# Pressure as a route to a target isotopically pure lattice thermal conductivity at 300 K in LiO (P6_3/mmc)

The question is at which pressure the isotopically pure lattice thermal conductivity at 300 K of LiO (P6_3/mmc) reaches 6.89 W/(m K), within 0.20 W/(m K). Calculations with PBEsol in Quantum ESPRESSO 7.5 answer it. Calculations are available only at 0, 1.5, 3, 4.5 and 6 GPa, so the answer must be chosen from these settings.

At 4.5 GPa, the starting point, the result is 9.11 W/(m K). The value is above the target. As a single point gives no direction, the next run is at 3 GPa, which yields 8.01 W/(m K).

A straight line through the last two runs reaches the target near 1.5 GPa. The nearest available setting, 1.5 GPa, gives 6.90 W/(m K). This agrees with the target of 6.89 W/(m K) within the tolerance, so the search ends after three runs.